Finding the right substitution energy among bismuth-doped crystals

Calculations with PBE+D3(BJ) in GPAW, made one candidate at a time, are used to find which of 9 bismuth-doped crystals reaches a substitution energy of 2.52 eV, within 0.10 eV. Previous calculations supply the change in volume per atom of all the candidates, gathered in the table below.

<table>
<tr><th>candidate</th><th>crystal structure</th><th>defect</th><th>change in volume (%)</th></tr>
<tr><td>NbWSe2S2</td><td>P-6m2</td><td>Bi-doped, cell of 24 atoms</td><td>5.612</td></tr>
<tr><td>ZrHfS4</td><td>P2/m</td><td>Bi-doped, cell of 24 atoms</td><td>1.308</td></tr>
<tr><td>WMoTe2S2</td><td>P3m1</td><td>Bi-doped, cell of 36 atoms</td><td>-0.111</td></tr>
<tr><td>PtSeS</td><td>P3m1</td><td>Bi-doped, cell of 24 atoms</td><td>3.144</td></tr>
<tr><td>TiSe2</td><td>CdI2 type</td><td>Bi-doped, cell of 27 atoms</td><td>5.077</td></tr>
<tr><td>Te</td><td>P3_121</td><td>Bi-doped, +1.2% biaxial strain in the (0001) plane, cell of 27 atoms</td><td>-0.705</td></tr>
<tr><td>GaIn3TeSe3</td><td>P3m1</td><td>Bi-doped, cell of 32 atoms</td><td>1.504</td></tr>
<tr><td>TiSn2Se6</td><td>P-3m1</td><td>Bi-doped, cell of 36 atoms</td><td>0.466</td></tr>
<tr><td>NbTeS</td><td>P-6m2</td><td>Bi-doped, cell of 24 atoms</td><td>4.471</td></tr>
</table>

Earlier results for bismuth-doped crystals show that those with a larger change in volume per atom mostly have a higher substitution energy as well, which helps to guide the choice.

1. Beginning with Bi-doped PtSeS, we obtain a substitution energy of 1.23 eV.
2. Since the value is below the target, a crystal with a larger change in volume per atom comes next. Bi-doped TiSe2, whose change in volume per atom is 5.077 %, yields 3.63 eV.
3. From the last two results, the linear estimate is a change in volume per atom of about 4.183 %. Bi-doped NbTeS comes nearest among those not yet tried, with 4.471 %, and gives 2.52 eV.

With that result, the search has found its crystal, after three runs.